For RbNaF2 (P4/mmm), the aim was to find the thickness of a film with (110) faces at which the ionisation energy came to 5.710 eV, to within 0.007 eV. This was done by calculations with r2SCAN, using VASP. Calculations could be performed at 5.3, 7.9, 10.6 and 13.2 Å, and at these settings alone.

The first run, at 13.2 Å, gave 5.859 eV. The first run used the extreme setting at one end of the available range, and its value was already too high. Only settings on one side of it could therefore bring the value down, and the next run used 7.9 Å, which gave 5.760 eV. The change had been in the right direction but too small. A run further on, at 5.3 Å, gave 5.714 eV. With this value inside the tolerance, the search was complete after three runs.